**Films that contain magnesium with a chosen surface energy**

Target: a surface energy of 0.681 J/m², within 0.020 J/m². Candidates: 11 films that contain magnesium. Method: MEAM in LAMMPS 22 Jul 2025, one calculation at a time.

Earlier calculations give the mean nearest-neighbour distance of each candidate:

| candidate | crystal structure | film | mean nearest-neighbour distance (Å) |
|---|---|---|---|
| MgAl4(001) | C2/m | 18.7 Å | 2.857 |
| Li5Mg(10-10) | P-62m | 4.6 Å | 2.962 |
| MgAl7(11-20) | R-3m | 5.8 Å | 2.823 |
| MgAl5(010) | C2/m | 7.3 Å | 2.778 |
| LiMg(110) | CsCl type | 4.8 Å | 3.055 |
| Li2Mg(100) | Cmcm | 4.9 Å | 3.033 |
| MgAl2(11-20) | P-3m1 | 4.4 Å | 2.803 |
| MgAl(10-10) | R-3m | 10.5 Å | 2.875 |
| CaMg(11-20) | R-3m | 14.8 Å | 3.325 |
| Li4Mg(100) | C2/m | 13.7 Å | 2.857 |
| Li3Mg2(001) | C2/m | 8.9 Å | 2.871 |

In films that contain magnesium, the surface energy is mostly lower where the mean nearest-neighbour distance is larger. Earlier results show this, and we use it to choose.

The search begins with CaMg(11-20), whose surface energy is 0.488 J/m².

Since the result is too low, the next candidate has a smaller mean nearest-neighbour distance. This is LiMg(110), with 3.055 Å. Its result: 0.522 J/m².

The result is below the target. So the next pick is MgAl(10-10), with a smaller mean nearest-neighbour distance of 2.875 Å. It gives 0.671 J/m².

The result is within the tolerance. The search ends with this crystal.